Selecting among crystals of space group P-6m2 by maximum zone-centre phonon frequency without LO shift

This section looks for one among 13 crystals of space group P-6m2 with a maximum zone-centre phonon frequency without LO shift of 301 cm⁻¹, within 20 cm⁻¹. Candidates are calculated one at a time with PET-OMat-S in UPET. The following table collects known values. It lists the bulk modulus of each candidate, as found in earlier calculations.

| candidate | bulk modulus (GPa) |
|---|---|
| VWB4 | 290.9 |
| TaV5N6 | 344.7 |
| Zr2Nb3N5 | 270.2 |
| MgTiIn2N4 | 137.2 |
| TaW2C3 | 342.8 |
| Ni2Cu3Ag3 | 113.5 |
| Cu2BiSb | 72.2 |
| Ti6SeS5 | 133.4 |
| GaCu6Bi | 99.4 |
| Cu7Rh | 130.0 |
| HfW5N6 | 350.7 |
| Co2SbP | 152.4 |
| Mn2PI | 19.1 |

Earlier work on crystals of space group P-6m2 gives a rule. A higher bulk modulus mostly means a higher maximum zone-centre phonon frequency without LO shift. The search follows this rule.

The first calculation is for HfW5N6. Its maximum zone-centre phonon frequency without LO shift is 616 cm⁻¹.

The result is too high. The next candidate is Co2SbP, with a lower bulk modulus of 152.4 GPa. It gives 310 cm⁻¹.

This is the crystal that was looked for. The search ends here.